The task is to find the biaxial strain in the (001) plane at which the mean nearest-neighbour distance of Si2GeN4 (Pm) reaches 1.7461 Å, within 0.0010 Å. Calculations with PBEsol in VASP answer this. Calculations are available only at -1.5, 0, +1.5 and +3 %.

The search starts at 0 %. The result is 1.7544 Å. A result that is too high calls for a change of setting. The change is chosen because stretching a crystal usually moves its atoms apart. -1.5 % is taken next. It yields 1.7460 Å. The target of 1.7461 Å is reached within the tolerance. The search ends after two runs. By interpolation, the setting for exactly 1.7461 Å is about -1.48 %.